# Pressure as a handle on the volume per atom of K2ScTlBr6 (Fm-3m)

For K2ScTlBr6 (Fm-3m), we want the pressure that gives a volume per atom of 30.36 Å³ within 0.50 Å³. Calculations with PBEsol in VASP 6.6.1 settle this. We can run the calculations at 0, 2, 4 and 8 GPa, and at no other settings.

At 2 GPa, the first result is 33.92 Å³. Our value is too high. It is known that pressure lowers the volume per atom. Following that, we try 4 GPa and obtain 31.93 Å³.

Still short of the target, so we move on to 8 GPa, which gives 29.26 Å³. Neither 4 GPa nor 8 GPa gives a result within the tolerance, although the target of 30.36 Å³ lies between them and no setting lies between the two. Of these, 8 GPa is closest, with 29.26 Å³. Drawing a straight line between the two results, the target would be reached at about 6.4 GPa.

All of the runs mentioned so far are collected below in the order they were made.

| pressure (GPa) | volume per atom (Å³) |
|---|---|
| 2 | 33.92 |
| 4 | 31.93 |
| 8 | 29.26 |